### Selection of a crystal with a given lattice parameter a from crystals with the fluorite structure

Among 12 crystals with the fluorite structure, a crystal with a lattice parameter a of 6.6003 Å (tolerance 0.0800 Å) is sought. Candidates are calculated one after the other with r2SCAN using the unnamed plane-wave code. Each candidate is listed with its mean atomic mass, which is known beforehand.

| candidate | mean atomic mass (u) |
|---|---|
| ZrS2 | 51.8 |
| ZrSe2 | 83.1 |
| GaSn2 | 102.4 |
| ZrH2 | 31.1 |
| CaSi2 | 32.1 |
| ZnGa2 | 68.3 |
| TiO2 | 26.6 |
| VO2 | 27.6 |
| BaF2 | 58.4 |
| CaF2 | 26.0 |
| HfO2 | 70.2 |
| NbH2 | 31.6 |

The choice is guided by earlier results for crystals with the fluorite structure, in which the lattice parameter a is mostly larger where the mean atomic mass is higher.

1. The first candidate is TiO2, and its lattice parameter a comes out as 4.7937 Å.
2. Since the result is too low, a higher mean atomic mass is required. The candidate ZrSe2 (83.1 u) gives 6.5839 Å.

The search is ended here, since this crystal is the one sought. It was found after two runs.